# Candidates for a given mean nearest-neighbour distance among crystals that contain tin

It is to be found which of 14 crystals that contain tin reaches a mean nearest-neighbour distance of 2.2689 Å to within 0.0300 Å. For this, PET-OMat-S+D3(BJ) calculations in UPET 0.3.1 are run on one candidate at a time. The mean atomic mass of each candidate is already known and is listed below.

\begin{tabular}{lrr}
\hline
candidate & structure & mean atomic mass (u) \\
\hline
Sn3Se4S2 & R3 & 81.79 \\
SrSnO3 & cubic perovskite & 50.87 \\
CdCu2SnTe4 & I-42m & 108.58 \\
CdCu2SnS4 & I-42m & 60.81 \\
Hf2Sn2SeS7 & P3m1 & 74.82 \\
SiGeSn2C2N8 & Pm & 33.87 \\
ZrSn4Se2S8 & P3m1 & 65.37 \\
Si4SnC5 & R3m & 29.11 \\
Li8SnO6 & R-3 & 18.01 \\
CdSnS2 & R3m & 73.81 \\
Ge3SnS8 & I-42m & 49.42 \\
SnPbI4 & P2/m & 138.92 \\
CdCu2SnSe4 & I-42m & 84.26 \\
Sn4Se3S5 & P3m1 & 72.67 \\
\hline
\end{tabular}

Earlier results for crystals that contain tin show that those with a higher mean atomic mass mostly have a larger mean nearest-neighbour distance. This trend is used to guide the choice of candidates.

A first calculation was made for Li8SnO6, giving 1.9044 Å. Since the result was too low, Ge3SnS8 was chosen next for its higher mean atomic mass of 49.42 u. A value of 2.2630 Å was obtained. This crystal is therefore taken to be the one sought, and the search is concluded after two runs.